The task is to identify which of 11 crystals of three elements has a minimum direct gap of 4.46 eV, within 0.10 eV. The minimum direct gap is calculated with PBEsol0 in VASP, one candidate at a time. Prior to these calculations, all structures were relaxed with LDA. The mean atomic mass of each candidate is already known and is listed below.

| candidate | mean atomic mass (u) |
|---|---|
| CaClF (P4/nmm) | 32 |
| ZrTiO4 (P-4m2) | 34 |
| Cd2TeSe (R3m) | 108 |
| NaLi2As (Heusler) | 28 |
| MgZnO2 (P-4m2) | 30 |
| NaLi2Bi (Heusler) | 61 |
| NaLi2Sb (Heusler) | 40 |
| Pb4Te3Se (R-3m) | 161 |
| Cd2TeSe (P3m1) | 108 |
| Zn5CdTe6 (P3m1) | 100 |
| Zn5CdSe6 (P3m1) | 76 |

Among crystals of three elements, a higher mean atomic mass has in earlier results mostly gone with a smaller minimum direct gap, and the selection is guided accordingly.

Starting with NaLi2Sb, one obtains a minimum direct gap of 3.55 eV.

This is too low, so a crystal with a lower mean atomic mass is taken next. The choice is MgZnO2, with a mean atomic mass of 30 u, and it gives 4.42 eV.

This result matches the target within the tolerance, so the crystal is the one being looked for. The search required two runs.